### Search among crystals of space group P-6m2 that contain chlorine for a given maximum zone-centre phonon frequency without LO shift

Among 10 crystals of space group P-6m2 that contain chlorine, one with a maximum zone-centre phonon frequency without LO shift of 244 cm⁻¹, within 20 cm⁻¹, is sought. The maximum zone-centre phonon frequency without LO shift is obtained with PET-OMat-S in UPET, one candidate per run. The candidates and their known mean atomic mass are as follows.

| candidate | mean atomic mass (u) |
|---|---|
| CsBa2PCl2 | 85 |
| Co4AsC2Cl | 46 |
| KTiAsCl2 | 47 |
| Mn2In2N3Cl3 | 49 |
| Cd2AsCl | 84 |
| Cs2SnPCl | 90 |
| Cs2ZrPCl | 85 |
| ScV2N2Cl | 35 |
| LiVNCl | 27 |
| Cd2BiCl | 117 |

The candidates are crystals of space group P-6m2 that contain chlorine. For such crystals of space group P-6m2 that contain chlorine, earlier results link a higher mean atomic mass with a lower maximum zone-centre phonon frequency without LO shift in most cases. The choice relies on this link.

Co4AsC2Cl is calculated first and gives 530 cm⁻¹. The value exceeds the target, so the search moves to a higher mean atomic mass. Cs2SnPCl, at 90 u, gives 212 cm⁻¹. Below target. Next is CsBa2PCl2, chosen for its lower mean atomic mass (85 u), with the result 248 cm⁻¹. This crystal meets the target, which ends the search.